The target is a transverse speed of sound of 2.420 km/s within 0.050 km/s. Candidates are 11 crystals that contain chlorine, calculated successively with SevenNet-0 in SevenNet 0.13.0. The table gives the known mean atomic mass of every candidate.

```
candidate             mean atomic mass (u)
Li8H6BrClO6 (Pm)                     12.41
LuScPCl (R3m)                        71.59
Cs2Sr2BrCl5 (I4/mmm)                 69.82
Sc3C2Cl (P-3m1)                      32.39
LiCl (zinc blende)                   21.20
Ca2ClF3 (R3m)                        28.77
NaLiH4Cl2O2 (Cmcm)                   13.69
KCl (rock salt)                      37.27
NaCl (rock salt)                     29.22
Ba2SiN2Cl2 (C2/m)                    57.38
Pb2ClF3 (R3m)                        84.47
```

Earlier results for crystals that contain chlorine show that a higher mean atomic mass mostly goes with a lower transverse speed of sound, which guides the choice. The first candidate, Li8H6BrClO6, gives 2.493 km/s. Since the value lies above the target, we turn to NaLiH4Cl2O2, whose mean atomic mass is higher at 13.69 u. It gives 2.433 km/s. This crystal is the one sought, and the search ends.